### Finding the strain along [001] under uniaxial stress that gives MnFe3Pd2Pt2 (P4mm) a chosen mean nearest-neighbour distance

The mean nearest-neighbour distance of MnFe3Pd2Pt2 (P4mm) is to be brought to 2.680 Å, within 0.001 Å, by choosing the strain along [001] under uniaxial stress. PBE calculations in VASP are used. Runs can be made at -3.6, -2.4, -1.2 and 0 % only.

A first calculation at 0 % yields 2.689 Å.

So far the value was too high. The search moved to −2.4 % because stretching a crystal usually moves its atoms apart. This run gave 2.672 Å.

By a linear estimate, the target lies at about −1.3 %. The run is made at −1.2 %, the nearest possible setting. It yields 2.680 Å.

This is within the tolerance, and the search ended.